## Target bulk modulus: a search among crystals of space group P2_1/c

The question is which of 10 crystals of space group P2_1/c has a bulk modulus of 200 GPa, within 7 GPa. We calculate the bulk modulus one candidate at a time with PET-OMat-S in UPET. We already have the mean nearest-neighbour distance of every candidate from earlier calculations. The table sums it up.

| candidate | mean nearest-neighbour distance (Å) |
|---|---|
| SrGa2As2 | 2.64 |
| HfO2 | 2.08 |
| HfSnS4 | 2.52 |
| SrSnS2 | 2.75 |
| ZrO2 | 2.10 |
| TiO2 | 1.91 |
| TaFeO4 | 1.99 |
| VO2 | 1.98 |
| K2SnI6 | 3.07 |
| Al9Pt2 | 2.57 |

The choice is guided by earlier results for crystals of space group P2_1/c, where a larger mean nearest-neighbour distance usually came with a lower bulk modulus.

Our first run is on K2SnI6, which gives 6 GPa. Too low. Next is ZrO2, whose mean nearest-neighbour distance is smaller at 2.10 Å, and it gives 191 GPa. Linear estimate from the last two results: a mean nearest-neighbour distance of about 2.05 Å. Among the candidates left, HfO2 is closest (2.08 Å) and gives 208 GPa. No hit this time. With a target of 200 GPa and the rule we searched by, the mean nearest-neighbour distance we need lies between 2.08 Å and 2.10 Å, and none of the untried candidates falls inside it. This is after three runs. The closest value on record is HfO2's, 208 GPa.